Among 8 films with (0001) faces that contain oxygen, we seek one with a surface energy of 0.9 J/m² within 0.1 J/m². The surface energy is calculated for one candidate at a time with PET-OMAD-S in UPET. The mean nearest-neighbour distance of each candidate, known from earlier calculations, is listed below.

```
candidate     crystal structure    film  mean nearest-neighbour distance (Å)
La2O3(0001)               P-3m1  12.1 Å                                 2.46
Y2O3(0001)                P-3m1   5.9 Å                                 2.27
Lu2O3(0001)               P-3m1  11.4 Å                                 2.23
AlCoO3(0001)                R-3   8.6 Å                                 1.83
SiO2(0001)               P3_221   9.1 Å                                 1.59
Ga2O3(0001)                R-3c   9.0 Å                                 1.88
MgNiO3(0001)                R-3  13.5 Å                                 1.89
SnO2(0001)               P3_121  10.4 Å                                 1.94
```

As earlier results for films with (0001) faces that contain oxygen show, candidates whose mean nearest-neighbour distance is larger usually have a surface energy that is lower. The search is steered by this trend.

For the first candidate, Ga2O3(0001), the calculation yields 1.1 J/m². The result being too high, the search proceeds to SnO2(0001), whose mean nearest-neighbour distance of 1.94 Å is larger. It returns 0.6 J/m². From a straight line through the last two results, a mean nearest-neighbour distance of about 1.90 Å is expected to meet the target. The remaining candidate nearest to this is MgNiO3(0001), at 1.89 Å, giving 0.9 J/m². This crystal is therefore the one sought, and the search ends after three runs.